The aim is to find, among 9 crystals of space group P4/mmm, one with a formation energy of -0.6646 eV/atom, within 0.1000 eV/atom. Candidates are calculated one after the other with PW91 in VASP 6.6.1. From earlier calculations, the mean nearest-neighbour distance is known for each candidate. The values are:

| candidate | mean nearest-neighbour distance (Å) |
|---|---|
| TiAl2Rh | 2.7669 |
| LaLu2YO6 | 2.2674 |
| Sr2TiNbSe6 | 2.7120 |
| TaAl2Rh | 2.7778 |
| WMo3 | 2.7426 |
| LaYAl2O6 | 2.0328 |
| BaSrHf2O6 | 2.2471 |
| BaHf2PbO6 | 2.2525 |
| Ba2ScNbO6 | 2.1994 |

Among crystals of space group P4/mmm, a larger mean nearest-neighbour distance has mostly gone with a higher formation energy in earlier results. The search uses this as a guide.

1. The first candidate is LaYAl2O6. Its formation energy comes out as -3.3575 eV/atom.
2. Below target, so the next candidate is Sr2TiNbSe6, with a larger mean nearest-neighbour distance of 2.7120 Å. It gives -1.1920 eV/atom.
3. The value is too low. The candidate TaAl2Rh has a larger mean nearest-neighbour distance, 2.7778 Å, and its result is -0.4685 eV/atom.
4. A straight line through the last two results puts the target at a mean nearest-neighbour distance of about 2.7600 Å. Of the remaining candidates, TiAl2Rh comes nearest (2.7669 Å) and gives -0.6409 eV/atom.

With this result inside the tolerance, the crystal is identified and the search is complete after four runs.